Biaxial strain in the (0001) plane and the mean nearest-neighbour distance of Al2AsP (R3m)

For Al2AsP (R3m), the biaxial strain in the (0001) plane is varied until the mean nearest-neighbour distance lies within 0.001 Å of 2.409 Å. The mean nearest-neighbour distance at each setting is calculated with PBEsol in VASP. Runs are available only at 0, +1, +2 and +3 %.

Run 1 at 0 %: 2.393 Å. The current value is too low, and stretching a crystal usually moves its atoms apart. This points to +1 % as the next setting. It gives 2.401 Å.

The last two results, joined by a straight line, point to about +2.0 %. We run the nearest available setting, +2 %, and obtain 2.409 Å. This meets the target of 2.409 Å within the allowed deviation. No further runs are needed.